### Matching the band gap of NbReTe2S2 (single layer) to a goal through the biaxial strain in its plane

At what biaxial strain in its plane does the band gap of NbReTe2S2 (single layer) come to 0.305 eV, within 0.030 eV? Calculations with r2SCAN in VASP answer this. Before these calculations, all structures were relaxed with PBEsol. The available settings are limited to 0, +1.2, +2.4 and +3.6 %.

The first calculation is done at 0 %. It comes out at 0.910 eV. The value from the first run, made at one end of the range of settings, is too high. The remaining candidates all lie on one side of it. Taking +1.2 % next, we get 0.730 eV.

Drawing a straight line through the last two results, we expect the target near +4.0 %. We take the closest available setting, +3.6 %, and get 0.320 eV. The result is close enough to the target, so we are done after three runs.